Problem: at which biaxial strain in the (0001) plane does the minimum optical phonon frequency of BaNa2MgP2O8 (P-3) reach 91 cm⁻¹, within 1 cm⁻¹? We answer this with PBE calculations in VASP 6.6.1. Calculations are available only at the following settings: -2.25, -1.5, -0.75 and 0 %.

A first calculation at 0 % returns 78 cm⁻¹.

Our first choice was an extreme setting, and it produced a value that is too low. Only one side of the range is left to search. Running -0.75 % gives 82 cm⁻¹.

The linear estimate from the last two runs is about -2.44 %. Taking the nearest setting, -2.25 %, we find 92 cm⁻¹.

We have reached the target of 91 cm⁻¹ within the tolerance, so we stop.